Calculations with PBE in VASP are carried out at several values of the thickness of a hydrogen-capped film with (001) faces until the electron affinity of Si (diamond) lies within 0.03 eV of 3.90 eV. The available runs are limited to the settings 5.5, 8.2, 10.9 and 13.7 Å.

Starting at 10.9 Å, one obtains 3.82 eV. With the value too low and only one run available, the direction is unknown, and a second run at 8.2 Å returns 3.66 eV. The previous step led away from the target. Reversing direction, a run at 13.7 Å yields 3.90 eV. This falls within the tolerance of the target, so the search ends.